Our goal is a crystal with an electron affinity of 4.62 eV, within 0.05 eV, chosen from 14 films that contain gallium. The calculations use HSE06@PBE in GPAW, and we run them for one candidate at a time. Before these calculations, the crystal structures had been relaxed with PBEsol. The table below lists the band gap of each candidate, known from earlier calculations.

| candidate | crystal structure | film | band gap (eV) |
|---|---|---|---|
| Ga2InP3(11-20) | P3m1 | 5.9 Å | 1.12 |
| Ga2AsN(010) | Cm | 10.7 Å | 2.07 |
| AlGa2P3(100) | I-4m2 | 3.9 Å | 2.81 |
| Ga3SbAs2(100) | C2 | 6.2 Å | 0.65 |
| AlGa3O6(100) | – | 12 Å, Al at the surface | 4.33 |
| Al3GaS6(010) | Cm | 7.2 Å | 2.58 |
| Al2GaAs2P(11-20) | P3m1 | 4.0 Å | 2.60 |
| Y3GaO6(0001) | – | 10 Å, Ga at the surface | 5.52 |
| GaSb(110) | zinc blende | 8.6 Å | 1.05 |
| Al2GaAs3(11-20) | P3m1 | 8.0 Å | 1.71 |
| Ga2In2SbAsP2(11-20) | – | 8 Å, Sb at the surface | 1.86 |
| NbGaO4(100) | C2/m | 17.9 Å | 5.37 |
| AlGa4As5(100) | Imm2 | 8.1 Å | 1.64 |
| GaP(10-10) | wurtzite | 6.6 Å | 2.20 |

Earlier results for films that contain gallium show that those with a larger band gap mostly have a smaller electron affinity. We can use this to guide our choice among the candidates.

To begin, we calculate Ga2AsN(010) and obtain an electron affinity of 3.65 eV. Too low. So the next pick has a smaller band gap. Ga3SbAs2(100), with 0.65 eV, gives 4.58 eV. We can stop here: this crystal meets the target of 4.62 eV.